The task is to find the biaxial strain in the (0001) plane at which Ga2SeS (R3m) has a mean nearest-neighbour distance of 2.431 Å, within 0.001 Å, using PET-OMat-S+D3(BJ) calculations in UPET 0.3.1. Runs are possible at -1, 0, +1 and +2 %, and at no other settings.

Starting at +1 %, the calculation gives 2.421 Å.

The result so far is too low, and physics points the way: stretching a crystal usually moves its atoms apart. Moving accordingly to +2 % gives 2.430 Å.

That is within the tolerance, so the search ends after two runs.